Candidate search for a specified longitudinal speed of sound among crystals of space group C2/m that contain oxygen

This search looked for a crystal among 8 crystals of space group C2/m that contain oxygen whose longitudinal speed of sound was 6.12 km/s to within 0.10 km/s. Each candidate was calculated separately with PET-OMat-S in UPET 0.3.1. The table below gives the known mean atomic mass of each candidate.

\begin{tabular}{lr}
\hline
candidate & mean atomic mass (u) \\
\hline
V2Mn2O7 & 29.43 \\
Ti2VWO8 & 38.21 \\
Ta2NiSnO8 & 55.61 \\
Na2Cu2MoO6 & 33.18 \\
NaLiTi2O4 & 23.71 \\
Na2Cu2WO6 & 41.17 \\
NaNiO2 & 28.42 \\
Cr2PbAs2H2O10 & 36.65 \\
\hline
\end{tabular}

The choice was guided by earlier results for crystals of space group C2/m that contain oxygen: in most of them, a higher mean atomic mass came with a lower longitudinal speed of sound.

1. The first candidate was NaNiO2, with a longitudinal speed of sound of 6.42 km/s.
2. The result was above the target, so the next candidate had a higher mean atomic mass. This was V2Mn2O7 (29.43 u), which gave 6.08 km/s.

The tolerance was met with this crystal, and the search ended.